The question is which of 10 crystals that contain bromine has a band gap of 3.4 eV, within 0.1 eV. We calculate the band gap for one candidate at a time, with MS2 in GPAW. The calculations used structures that had first been relaxed with PBEsol. Each candidate is listed below with its mean atomic mass, which is known in advance.

| candidate | structure | mean atomic mass (u) |
|---|---|---|
| RbInBr4 | P2_1/c | 86.65 |
| Ag3IBr2 | P-6m2 | 101.72 |
| Cs2HgGeBr6 | P4/mmm | 101.85 |
| PbBr2 | rutile | 122.34 |
| K3IBr2 | P-6m2 | 67.33 |
| RbAlBr4 | P2_1/c | 72.01 |
| KPbBr3 | cubic perovskite | 97.20 |
| InBr | Cmcm | 97.36 |
| NaBrF2 | R-3m | 35.22 |
| Cs2SnI3Br3 | Fmm2 | 111.66 |

The choice is guided by earlier results for crystals that contain bromine. In those, crystals with a higher mean atomic mass mostly show a smaller band gap.

The first candidate is PbBr2. Its band gap comes out as 2.6 eV.

The value falls short of the target. A candidate with a lower mean atomic mass is Cs2SnI3Br3 (111.66 u), and its result is 0.7 eV.

The result for Cs2SnI3Br3 moved away from the target, against the rule of thumb. So the mean atomic mass is not all that counts. We continue the search. We are below the target and go to a lower mean atomic mass: the calculation for K3IBr2, with a mean atomic mass of 67.33 u, yields 4.2 eV.

A straight line through the last two results puts the target at a mean atomic mass of about 77.46 u. Of the remaining candidates, RbAlBr4 (72.01 u) comes nearest. It gives 3.4 eV.

That meets the target of 3.4 eV, so the search stops with this crystal.